The task: among 10 crystals of space group Fm-3m, find one with a Young's modulus of 240 GPa, within 10 GPa. Each candidate is calculated in turn with r2SCAN in the unnamed plane-wave code. Below is the formation energy of each candidate, taken from earlier calculations.

```
candidate  formation energy (eV/atom)
Ba2NbRuO6                     -2.6914
Ca6AuSiN2                     -0.8197
Sc6In2CN                      -1.0848
K2AlAgCl6                     -1.7488
MnZnF6                        -2.6317
Ba2MgTeO6                     -2.5212
Cs2WCl6                       -1.6182
Ca2SiGeO6                     -2.7513
Ba2ZrTaO6                     -3.3764
K2TaSbO6                      -2.3427
```

We can use a trend here. Earlier results for crystals of space group Fm-3m show that the Young's modulus is mostly lower where the formation energy is higher. This points to the next candidate.

First up: K2AlAgCl6, with a Young's modulus of 33 GPa. This falls short. A lower formation energy should help, so Ba2ZrTaO6 is tried. Its formation energy is -3.3764 eV/atom, its result 243 GPa. This is within the tolerance. It is the crystal we were looking for.